Matching a wanted electron affinity across films with (11-20) faces

Calculations with r2SCAN in VASP, one candidate at a time, look for an electron affinity of 3.63 eV within 0.09 eV among 11 films with (11-20) faces. Each candidate's band gap is already known from earlier calculations:

| candidate | crystal structure | film | band gap (eV) |
|---|---|---|---|
| NaNbO3(11-20) | R3c | 5.5 Å | 3.77 |
| CsClO3(11-20) | R3m | 12.7 Å | 5.84 |
| AlInP2(11-20) | R3m | 4.0 Å | 2.40 |
| MgTe(11-20) | wurtzite | 13.8 Å | 3.28 |
| Al2InSb3(11-20) | P3m1 | 8.9 Å | 1.06 |
| In2AsP(11-20) | R3m | 6.3 Å | 0.83 |
| Al5SbAs3P(11-20) | R3m | 6.1 Å | 0.38 |
| Sn2TeSe(11-20) | R-3m | 8.7 Å | 0.90 |
| Cd5Te4S(11-20) | R3m | 6.8 Å | 1.88 |
| Al3Ga2Sb5(11-20) | R3m | 8.7 Å | 0.94 |
| GaInBiAs(11-20) | R3m | 6.6 Å | 0.39 |

Earlier results for films with (11-20) faces show that a larger band gap mostly goes with a smaller electron affinity. This guides the choice of candidates.

Candidate 1 is Sn2TeSe(11-20), with an electron affinity of 3.82 eV.

The result is too high, which points to a larger band gap. The next candidate is therefore Al3Ga2Sb5(11-20), with a band gap of 0.94 eV, and it gives 4.02 eV.

For Al3Ga2Sb5(11-20) the value went the wrong way, so band gap is not the only factor. Continuing. A candidate with a larger band gap was needed because the result was too high. Cd5Te4S(11-20), with 1.88 eV, gave 3.73 eV.

A straight line through the last two results puts the target at a band gap of about 2.20 eV. Nearest among those left is AlInP2(11-20) (2.40 eV), giving 3.58 eV.

Close enough to 3.63 eV, so this is the crystal sought.